Dependence of the transverse strain of TiAl2 (Cmmm) on strain along [100] under uniaxial stress

The strain along [100] under uniaxial stress is sought at which TiAl2 (Cmmm) has a transverse strain of −0.759 %, with a tolerance of 0.080 %. Calculations with MEAM in LAMMPS decide the question. The set of permitted settings is restricted to -2.4, -1.2, +1.2 and +2.4 %.

At +1.2 % the calculation yields −0.412 %.

The setting +2.4 % is chosen next, since the value so far is too high and a crystal that is stretched in one direction usually shrinks across it. The calculation at +2.4 % gives −0.799 %.

The deviation from −0.759 % is within the tolerance. The search is complete after two runs.

Exact −0.759 %: about +2.28 %, by interpolation between runs.